**The volume per atom across crystals that contain indium: finding a match**

Our goal is a crystal with a volume per atom of 19.3 Å³, within 0.9 Å³, among 11 crystals that contain indium. With PBE in Quantum ESPRESSO 7.5, we calculate one candidate at a time until we find one.

The mean atomic mass of every candidate is known in advance and is given in the following table.

| candidate | structure | mean atomic mass (u) |
|---|---|---|
| In4AsN3 | Amm2 | 72.0 |
| Cs2InBiBrCl5 | I4mm | 84.7 |
| TaInPb2O6 | P4/mmm | 80.6 |
| Ga3InN4 | Pm | 47.5 |
| GaIn7Sb7As | R3m | 112.5 |
| YInN2 | P4/nmm | 57.9 |
| In5Sb3As2 | R3m | 108.9 |
| InHClF | Pmmm | 42.6 |
| InAuP2 | P-4m2 | 93.4 |
| GaIn5Sb6 | Pm | 114.5 |
| In2O3 | Pbca | 55.5 |

Among crystals that contain indium, earlier results show that the volume per atom is mostly larger when the mean atomic mass is higher, which gives us a sensible order in which to test the candidates. We start with GaIn7Sb7As, whose volume per atom comes out as 34.9 Å³. Because the value is above the target, we look for a lower mean atomic mass and take In4AsN3 (72.0 u). Its result is 19.0 Å³. That makes this crystal the one sought, and no further candidates need to be checked.